**Crystals that contain titanium with a prescribed density of states near the Fermi level**

The search covers 11 crystals that contain titanium, with a density of states near the Fermi level of 0.28 states/eV per atom, within 0.02 states/eV per atom, as the aim. One candidate at a time is calculated with BLYP in SIESTA. The calculations start from structures relaxed earlier with PBE. The table gives the known mean atomic mass of each candidate.

```
candidate   structure  mean atomic mass (u)
SrHfTi2O6         R32                 45.78
TiAlCoNi         P4mm                 48.12
TiSi2            Cmcm                 34.68
LaTiFe4Si4       C2/m                 52.25
Ti5W3           Im-3m                 98.86
TiCu           P4/nmm                 55.71
TiVSi4           Amm2                 35.19
TiAlAs2         P-4m2                 56.17
TiNiSiGe       Pmn2_1                 51.82
TiTaNb2C3         R3m                 64.38
HfTiN          Pmn2_1                 80.12
```

In crystals that contain titanium, as earlier results show, the density of states near the Fermi level mostly rises with the mean atomic mass, being higher where the mean atomic mass is higher, and the choice follows this. For LaTiFe4Si4, the first candidate, the density of states near the Fermi level comes out as 0.91 states/eV per atom. Since the result is too high, TiSi2 is taken next, with its lower mean atomic mass of 34.68 u. It gives 0.27 states/eV per atom. The result meets the target of 0.28 states/eV per atom within the tolerance, so this is the crystal sought.